**Finding the biaxial strain in the (0001) plane that gives W3MoSe8 (P-6m2) a chosen mean nearest-neighbour distance**

Using GFN1-xTB in tblite, we look for the biaxial strain in the (0001) plane at which W3MoSe8 (P-6m2) has a mean nearest-neighbour distance of 2.5297 Å, give or take 0.0007 Å. The available settings are -1, -0.5, 0, +0.5 and +1 %. Calculations at any other setting cannot be requested.

At 0 %, the first calculation gives 2.5316 Å.
The next run uses −1 %. It was chosen because the value so far is too high and because stretching a crystal usually moves its atoms apart. The result is 2.5251 Å.
Drawing a straight line through the last two results, we expect the target near −0.29 %. We run the closest available setting, −0.5 %, and get 2.5283 Å.
The search ends without a setting inside the tolerance. The target of 2.5297 Å falls between the results of −0.5 % and 0 %, two neighbouring settings, but neither lands close enough. The better of them is −0.5 %, at 2.5283 Å. Linear interpolation between the two results gives about −0.29 % for the target.